Among 11 crystals of three elements, a crystal with a shear modulus of 20.7 GPa, within 1.0 GPa, is sought. Candidates are calculated one after another with LDA, using SIESTA.

For each candidate, the volume per atom has already been calculated. The values are as follows.

| candidate | structure | volume per atom (Å³) |
|---|---|---|
| CuAg2Sn | Pmm2 | 16.48 |
| LiAlCu2 | Heusler | 11.73 |
| TiSiO4 | F-43m | 20.23 |
| Ge2Bi2Se5 | P-3m1 | 25.11 |
| Ca3SnTe4 | Pm-3m | 30.70 |
| ZnCd2F6 | P-3m1 | 11.64 |
| Li2CuGe | F-43m | 12.40 |
| MgCdSe2 | I-42d | 26.25 |
| Ni2RuGe6 | P-3m1 | 15.51 |
| HfTiB2 | P2_1/m | 11.34 |
| AgGaS2 | I-42d | 20.65 |

Earlier results show a trend for crystals of three elements: those with a larger volume per atom mostly have a lower shear modulus. Candidates are chosen with this in mind. The first calculation concerns Li2CuGe. Its shear modulus comes out at 51.6 GPa. This is above the target, so a crystal with a larger volume per atom is taken next. The choice is CuAg2Sn, whose volume per atom is 16.48 Å³, and it gives 35.5 GPa. A linear estimate through the last two points indicates a volume per atom of about 20.23 Å³ for the target. The remaining candidate nearest to this is TiSiO4, at 20.23 Å³, which gives 26.1 GPa. Joining the last two results by a straight line places the target near a volume per atom of 22.38 Å³. Among the candidates left, AgGaS2 (20.65 Å³) is the closest, and its calculation yields 20.5 GPa. This satisfies the tolerance, so the crystal is the one sought. The search required four runs in total.